# Crystals of four elements: screening by effective electron mass

Target: an effective electron mass of 0.23 mₑ (within 0.02 mₑ) among 12 crystals of four elements. Candidates are calculated one at a time with optB86b-vdW using VASP. All crystal structures are those relaxed with PBE before the present runs.

For each candidate, the minimum direct gap is known from earlier calculations:

```
candidate,minimum direct gap (eV)
PbSbAsO6 (P312),2.4
KLaZr2O6 (Pmm2),3.6
LaYAl2O6 (I-42m),3.7
ScPb2BiO6 (Imm2),1.5
BaCaTi2O6 (I4mm),2.1
MgPb2SeS2 (Imm2),1.1
BaMgTeO (R3m),1.1
Sr2ZrSnO6 (Pmna),2.6
PbBiSbO6 (P312),1.3
ScTaSi2O8 (I-4m2),3.8
Pb2BrClF2 (P4mm),3.0
BaSrTi2O6 (I4mm),1.8
```

Earlier results for crystals of four elements show that those with a larger minimum direct gap mostly have a larger effective electron mass. This trend guides the choice of candidates, and it applies only to crystals of four elements. The search begins with KLaZr2O6, whose effective electron mass comes out at 0.80 mₑ. Too high: the search moves to a smaller minimum direct gap, choosing BaCaTi2O6 (2.1 eV). The result is 0.75 mₑ. The next candidate, MgPb2SeS2, has a smaller minimum direct gap of 1.1 eV and gives 0.24 mₑ. The value lies within the tolerance, so this crystal is the answer to the search.